### Adjusting pressure to reach a chosen density in SnO2 (rutile)

Aim: find the pressure at which the density of SnO2 (rutile) reaches 6.87 g/cm³, within 0.01 g/cm³. Calculations with PBEsol in Quantum ESPRESSO answer this. The choice of setting is limited to 0, 1.5, 3 and 6 GPa.

At 3 GPa, the first run gives 6.92 g/cm³. The value so far is too high. Since pressure raises the density, the next setting is 0 GPa. It gives 6.81 g/cm³. Drawing a straight line through the last two results points to about 1.6 GPa. The next run is at 1.5 GPa, the nearest possible. It gives 6.87 g/cm³. This matches 6.87 g/cm³ within the tolerance. The search stops after three runs.